The question is which biaxial strain in the (001) plane gives Si7C (C2/m) a mean nearest-neighbour distance of 2.179 Å, with a tolerance of 0.001 Å. Runs with MACE-MPA-0 in MACE settle it. The calculations cover only the settings 0, +0.75, +1.5 and +2.25 %.

We start the search at +1.5 %, which gives 2.171 Å. So far the value is too low. Given that stretching a crystal usually moves its atoms apart, the search turns to +2.25 %, where the calculation yields 2.178 Å. Here the result reaches the target of 2.179 Å within the tolerance, and the search ends.